### Search of crystals with the Heusler structure for a specified value of minimum direct gap

Calculations with PBEsol in Quantum ESPRESSO are carried out on 9 crystals with the Heusler structure, one at a time, to find one with a minimum direct gap of 1.84 eV, within 0.06 eV. The mean nearest-neighbour distance of each candidate is known from earlier calculations and is listed below.

| candidate | mean nearest-neighbour distance (Å) |
|---|---|
| Sr2AuP | 3.206 |
| Sr2AuSb | 3.360 |
| Sr2AuAs | 3.250 |
| Cs2HgS | 3.574 |
| Cs2HgSe | 3.652 |
| NaLi2Sb | 2.930 |
| Ba2AuP | 3.360 |
| Ca2AuSb | 3.201 |
| TaAlFe2 | 2.530 |

In earlier results for crystals with the Heusler structure, those with a larger mean nearest-neighbour distance have mostly shown a larger minimum direct gap. The search makes use of this relation when selecting candidates. The first candidate is NaLi2Sb, whose minimum direct gap comes out as 1.74 eV. Since the result falls short of the target, the next candidate should have a larger mean nearest-neighbour distance. Ca2AuSb, at 3.201 Å, is selected and yields 0.17 eV. The result for Ca2AuSb moved away from the target, contrary to the rule of thumb, which shows that the mean nearest-neighbour distance is not the only factor. The search continues. As the result is too low, a candidate with a larger mean nearest-neighbour distance is taken next. For Cs2HgSe (3.652 Å), the calculation gives 1.88 eV. This crystal meets the criterion, and no further candidates need to be examined.